A Fermi velocity of 7.95 ×10⁵ m/s, within 0.20 ×10⁵ m/s, is wanted from one of 12 crystals that contain lithium. Calculations with r2SCAN+D3(BJ) in GPAW 26.7.0 test the candidates one after another. The table below shows the mean nearest-neighbour distance of each candidate, as found in earlier calculations.

| candidate | structure | mean nearest-neighbour distance (Å) |
|---|---|---|
| Li3Pb | Fm-3m | 2.853 |
| Li3In | Fm-3m | 2.842 |
| LiIn | CsCl type | 2.889 |
| LiCd2Ge | F-43m | 2.906 |
| LiMg2Hg | Heusler | 2.894 |
| LiAu | CsCl type | 2.663 |
| Li2AuAs | Heusler | 2.667 |
| LiMg2Ag | Heusler | 2.850 |
| Li2CuAs | Heusler | 2.561 |
| Li3Ag | Fm-3m | 2.753 |
| LiHg | CsCl type | 2.837 |
| Li3Ge | Fm-3m | 2.660 |

A guide for crystals that contain lithium: when the mean nearest-neighbour distance is larger, the Fermi velocity is mostly higher. Earlier results show this. The first calculation, for LiCd2Ge, gives a Fermi velocity of 10.04 ×10⁵ m/s. This lies above the target. We move to a smaller mean nearest-neighbour distance and pick Li3Ag (2.753 Å). It gives 8.20 ×10⁵ m/s. We need to come down, so we choose Li2AuAs, whose mean nearest-neighbour distance is smaller, at 2.667 Å. This gives 8.99 ×10⁵ m/s. The rule of thumb failed for Li2AuAs. Its result is further from the target, so mean nearest-neighbour distance is not the whole story. The search continues. We need to come down, so we choose Li3Ge, whose mean nearest-neighbour distance is smaller, at 2.660 Å. This gives 7.93 ×10⁵ m/s. That matches the target of 7.95 ×10⁵ m/s. The search ends here.